**Finding the number of layers that gives GaS (R3m) a chosen electron affinity**

For GaS (R3m), the question is which number of layers brings the electron affinity to 3.476 eV within 0.010 eV. Calculations with HSE06@PBE in GPAW 26.7.0 were used to find out. Prior to the calculations reported here, each structure was relaxed with PBE+D3(BJ). It should be said that runs could only be carried out at 1, 2, 3 and 4 layers, and no intermediate settings were considered.

The search began with a run at 3 layers, giving 3.671 eV.

This is too high. One result is not enough to tell which way to move, so a second run was done at 4 layers, and it gives 3.698 eV.

Since the last step went the wrong way, a run was made on the other side at 2 layers, giving 3.608 eV.

The last step went the right way but not far enough, so the next run was further on, at 1 layer. It gives 3.476 eV.

As this falls within the tolerance, no further runs were needed.